Finding a crystal with a given density among crystals that contain tantalum

To find which of 10 crystals that contain tantalum reaches a density of 4.873 g/cm³ within 0.300 g/cm³, candidates are calculated in turn with MACE-MPA-0 in MACE. The mean atomic mass is already known for each candidate and is listed in the following table.

```
candidate	mean atomic mass (u)
TaVSiC (R3m)	68.00
TaRu2Sn (Heusler)	125.45
HfTa2C3 (P-3m1)	96.07
Ba2LuTaO6 (P4/mmm)	72.66
TaNbSb2 (Imm2)	129.34
TaS (WC type)	106.50
Ta2W2CN3 (Fmm2)	97.95
Ca2ScTaO6 (P4/mmm)	40.21
TaNbMo2P4 (Pmm2)	73.71
Ta5Ag3 (C2/m)	153.55
```

Previous work on crystals that contain tantalum indicates that a higher mean atomic mass usually accompanies a higher density. This relation helps decide which candidate to try next.

1. We begin with Ta2W2CN3, for which the calculation gives 15.613 g/cm³.
2. As the result exceeds the target, we turn to a crystal with a lower mean atomic mass, namely Ca2ScTaO6 (40.21 u), which yields 5.056 g/cm³.

The result falls within the tolerance, so this crystal is the one sought, found after two runs.